Among 14 crystals that contain lead, one with a minimum direct gap of 0.971 eV within 0.090 eV is sought. Each candidate is calculated separately using LDA (VWN) in FLEUR. Before the calculations, the structures were relaxed using PBEsol. The mean atomic mass of each candidate is already known and is listed below.

| candidate | structure | mean atomic mass (u) |
|---|---|---|
| GePbO2 | Cmc2_1 | 78 |
| PbSe | rock salt | 143 |
| MgPbSeS | R3m | 86 |
| MgPb2SeS2 | P-3m1 | 97 |
| Sc2ZrPbO6 | P4/mmm | 48 |
| Ba2ZrPbO6 | P4/mmm | 67 |
| BaTi2PbO6 | Pmm2 | 54 |
| ZrHfPb2O6 | P4/mmm | 78 |
| CaTi2PbO6 | P4/mmm | 44 |
| Pb7Se3S4 | R-3m | 130 |
| ZrTiPb2O6 | Pmm2 | 65 |
| Sr2SnPbO6 | I4/m | 60 |
| CdPb2Te2S | P-3m1 | 136 |
| Mg4SiPbO8 | F-43m | 33 |

For crystals that contain lead, earlier results indicate that the minimum direct gap is mostly smaller when the mean atomic mass is higher. This rule guided the next choice.

The first calculation is for ZrHfPb2O6 and gives 2.349 eV. The result is too high, so a crystal with a higher mean atomic mass is chosen next: PbSe, with 143 u. It gives 0.158 eV. From the last two results, a linear estimate gives roughly 119 u for the mean atomic mass. The candidate left that comes nearest is Pb7Se3S4 (130 u). It gives 0.155 eV. For Pb7Se3S4, the result moved away from the target despite the rule of thumb. This indicates that mean atomic mass alone is not decisive. Because the result is too low, MgPb2SeS2 is calculated next, as its mean atomic mass of 97 u is lower. It gives 0.657 eV. Too low a value calls for a lower mean atomic mass. The next candidate, MgPbSeS with 86 u, gives 1.002 eV. Since the result agrees with 0.971 eV, this crystal is the one that was looked for.